## Identification of a crystal with a specified electron affinity among films with (111) faces

The aim is to identify, among 12 films with (111) faces, one with an electron affinity of 3.90 eV within 0.10 eV. The candidates are calculated one after the other with r2SCAN in GPAW 26.7.0. Prior to these calculations, the structures had been relaxed with PBEsol.

The table below lists the band gap of the candidates, as obtained in earlier calculations.

```
candidate      crystal structure                               film  band gap (eV)
Si4H(111)                      –   13 Å, H-capped, H at the surface           1.18
Li3As(111)            Cu3Au type                              4.5 Å           0.20
Si4Br(111)                     –  13 Å, H-capped, Br at the surface           1.02
Si(111)                  diamond                   15.7 Å, H-capped           1.09
Mg2Sn(111)          antifluorite                             15.6 Å           0.52
Si4F(111)                      –   13 Å, H-capped, F at the surface           1.02
Si4Cl(111)                     –  13 Å, H-capped, Cl at the surface           1.06
PbF2(111)               fluorite                              6.8 Å           4.85
Li2O(111)           antifluorite                              7.9 Å           3.41
LaB6(111)                  Pm-3m                              4.8 Å           0.34
Cs2HfCl6(111)              Fm-3m                             11.9 Å           4.75
Li8Ag2O5(111)                  –            13 Å, Ag at the surface           0.27
```

The selection makes use of the observation, from earlier results for films with (111) faces, that a larger band gap is mostly accompanied by a smaller electron affinity.

As the first candidate, Si4Cl(111) is taken. Its electron affinity comes out as 4.83 eV. Since the value exceeds the target, a candidate with a larger band gap is chosen, namely Si4H(111) (1.18 eV). The calculation yields 3.73 eV. Since the value falls short of the target, a candidate with a smaller band gap is chosen, namely Si(111) (1.09 eV). The calculation yields 3.79 eV. After three runs, the search was ended without a match. On the basis of the results obtained and the rule that guided the search, the wanted crystal would be expected to have a band gap between 1.06 eV and 1.09 eV, but none of the untried candidates falls in that interval. The closest result was obtained for Si(111), with 3.79 eV.